**Determining the biaxial strain in the (001) plane that yields a target mean nearest-neighbour distance in Al2Os (I4/mmm)**

Calculations with PBE in CP2K are used to find the biaxial strain in the (001) plane at which the mean nearest-neighbour distance of Al2Os (I4/mmm) matches 2.595 Å, with a tolerance of 0.003 Å. Runs were possible at -1.6, -0.8, 0, +0.8 and +1.6 % only, and the discussion below is confined to these settings.

The search begins at 0 %, where the result is 2.622 Å. At −1.6 %, the calculation gives 2.595 Å. This setting was selected because the preceding value was too high and because stretching a crystal usually moves its atoms apart. The result agrees with the target of 2.595 Å to within the tolerance, so no further runs are required.